The goal is a formation energy of -2.66 eV/atom, within 0.04 eV/atom. We test 10 crystals that contain calcium one by one, using PBE+U in VASP.

Below, each candidate appears with its known mean atomic mass.

| candidate | structure | mean atomic mass (u) |
|---|---|---|
| Ca2Al3CoO8 | P2_1 | 25 |
| CaMn2F8 | I422 | 27 |
| Ca3Mn2O7 | Cmc2_1 | 29 |
| SrCaV4O8 | Imm2 | 33 |
| Ca3TiMn2O8 | P1 | 29 |
| CaMn2As2O10 | Fddd | 31 |
| Ca2Mn2O5 | Pbam | 30 |
| CaMn3NiO8 | R-3m | 30 |
| Rb2Ca2FeO4 | C2/m | 41 |
| Ca2Ni3O5 | Immm | 34 |

In earlier results for crystals that contain calcium, a higher formation energy mostly comes with a higher mean atomic mass. Candidates are chosen with this in mind.

First, Ca2Al3CoO8: the formation energy is -3.04 eV/atom. Below the target, the search moves to a higher mean atomic mass and takes Ca3Mn2O7 (29 u). This gives -2.66 eV/atom. This crystal is the one sought, and the search stops.